This section looks for a maximum gap near the Fermi level of 3.554 eV, to within 0.100 eV, among 10 point defects in crystals that contain boron. The maximum gap near the Fermi level of each candidate is computed separately with PBEsol in VASP.

Earlier calculations give the distance to the site's neighbours for every candidate, as shown in the following table.

\begin{tabular}{lrrr}
\hline
candidate & crystal structure & defect & mean distance to neighbours (Å) \\
\hline
B3PN2 & Cm & C-doped, cell of 36 atoms & 1.6206 \\
ScBO3 & R-3c & Si-doped, cell of 40 atoms & 1.6496 \\
Al3InB2N6 & P1 & 5.56\% O & 1.6329 \\
GaBAsP & R3m & Zn-doped, −1.2\% biaxial strain in the (0001) plane, cell of 28 atoms & 2.2882 \\
AlB2Sb2As & P3m1 & Bi-doped, cell of 24 atoms & 2.3697 \\
BSb & – & Si-doped, sheet, cell of 32 atoms & 2.5673 \\
Al2B3N5 & Cm & Sn-doped, cell of 30 atoms & 2.0320 \\
BN & – & C-doped, sheet, cell of 32 atoms & 1.5101 \\
BaZrB2O6 & R-3 & In-doped, cell of 40 atoms & 2.1450 \\
B6AsP5 & Cm & S-doped, cell of 36 atoms & 1.9793 \\
\hline
\end{tabular}

Since earlier results for point defects in crystals that contain boron mostly pair a larger distance to the site's neighbours with a smaller maximum gap near the Fermi level, the candidates are chosen accordingly.

The search begins with Zn-doped GaBAsP. Its maximum gap near the Fermi level is 0.353 eV. The result falls short of the target. The next candidate therefore has a smaller distance to the site's neighbours: C-doped BN (1.5101 Å), which gives 3.503 eV. With a result inside the tolerance, this is the crystal sought, found after two runs.